**Screening arsenic-doped crystals for a specified change in volume per atom**

The change in volume per atom of 12 arsenic-doped crystals is calculated one candidate at a time, with PET-OMat-S+D3(BJ) in UPET, until one reaches -1.504 % within 0.200 %.

Values of the distance to the site's neighbours, taken from earlier calculations, are listed for all candidates.

| candidate | crystal structure | defect | mean distance to neighbours (Å) |
|---|---|---|---|
| Al5GaN6 | P31m | As-doped, cell of 36 atoms | 2.2551 |
| SbSeI | Pnma | As-doped, cell of 24 atoms | 2.7248 |
| ZrHfSnSe6 | P3m1 | As-doped, cell of 36 atoms | 2.6561 |
| SnO2 | P4_2/mnm | As-doped, cell of 24 atoms | 2.5020 |
| Ga4Se3S | Pm | As-doped, cell of 32 atoms | 2.4193 |
| ScSbTeSe2 | R3m | As-doped, cell of 35 atoms | 2.6052 |
| W3MoS8 | Pmm2 | As-doped, cell of 24 atoms | 2.5640 |
| Ga4SnSb2Se | I-42m | As-doped, cell of 40 atoms | 2.4923 |
| SiO2 | P4_2/mnm | As-doped, cell of 24 atoms | 1.9324 |
| ZrHfSe2S2 | P-3m1 | As-doped, cell of 24 atoms | 2.6940 |
| W3MoSe6S2 | P3m1 | As-doped, cell of 36 atoms | 2.5524 |
| Bi3Sb3Te8Se | Cm | As-doped, cell of 30 atoms | 2.9832 |

Earlier results for arsenic-doped crystals show that a larger distance to the site's neighbours mostly goes with a smaller change in volume per atom. This guides the choice of candidates. Starting with As-doped W3MoSe6S2 gives a change in volume per atom of 0.175 %. The value lies above the target, so As-doped SbSeI is chosen for its larger distance to the site's neighbours, 2.7248 Å. It yields -0.783 %. Too high. Next is a crystal with a larger distance to the site's neighbours: As-doped Bi3Sb3Te8Se, at 2.9832 Å. It gives -1.358 %. This is within the tolerance, and the search stops at this crystal after three runs.